Finding the biaxial strain in the (0001) plane at which AlAgS2 (P6_3/mmc) reaches a target electronic permittivity

Calculations with r2SCAN in the unnamed plane-wave code are used to find the biaxial strain in the (0001) plane at which the electronic permittivity of AlAgS2 (P6_3/mmc) equals 6.26 within 0.01. The available settings are 0, +1, +2 and +3 %. No other setting can be run.

At 0 %, the first calculation gives 6.36.

The search began at the limit of the available settings, and the result there was too high. With only one direction left open, the next run took +1 % and returned 6.25.

That result is within the tolerance, and the search stops after two runs.